**Onset of strong absorption of FeSi (P2_13) as a function of biaxial strain in the (110) plane**

Which biaxial strain in the (110) plane gives FeSi (P2_13) an onset of strong absorption of 0.243 eV, to within 0.005 eV? Calculations with N12 in VASP 6.6.1 are used to find out. Consider only -4.5, -3, -1.5 and 0 %, since runs at any other setting are not possible here.

Start with 0 %. The result is 0.337 eV. At the outermost setting the value is too high. The remaining candidates all lie on one side, and the next is −3 %. This run gives 0.284 eV.

From the last two runs, a linear estimate gives −5.3 %. The run at the nearest setting, −4.5 %, yields 0.245 eV. This meets the target of 0.243 eV within the tolerance. The search ends after three runs.